# Setting the electronic permittivity of AlAs (zinc blende) by strain along [110] under uniaxial stress

Using VASP at the PBEsol level, we searched for the strain along [110] under uniaxial stress giving AlAs (zinc blende) an electronic permittivity of 9.61, within 0.01. Calculations can only be run at the following settings: -3, -1.5, 0, +1.5 and +3 %.

Starting at 0 %, we obtain 9.55. Too low, but a single run gives no direction, so we added a run at -1.5 %. It gives 9.52. From the last two runs, a linear estimate gives roughly +3.0 %. The run at +3 %, the closest available, yields 9.69. The last two points, joined by a straight line, meet the target at about +0.9 %. We used +1.5 %, the nearest setting, which gives 9.61. Close enough to 9.61, so the search is complete.